**Target minimum direct gap of ScAlN2 (Pna2_1) and the biaxial strain in the (100) plane that yields it**

For ScAlN2 (Pna2_1), we vary the biaxial strain in the (100) plane until the minimum direct gap matches 2.441 eV within 0.020 eV. All runs use PBEsol in VASP. The available settings are limited to -2.25, -1.5, -0.75 and 0 %.

The search begins at 0 %, which gives 2.667 eV. The result at the extreme setting exceeds the target, which leaves settings on a single side. Of these, -0.75 % is the next to run, and it returns 2.561 eV. A linear estimate from the last two runs places the target near -1.60 %. We run the closest available setting, -1.5 %, and obtain 2.439 eV. This value is within the tolerance, which ends the search.

The next table records the complete sequence of runs described in this section, in the order in which we made them.

| strain (%) | minimum direct gap (eV) |
|---|---|
| 0 | 2.667 |
| -0.75 | 2.561 |
| -1.5 | 2.439 |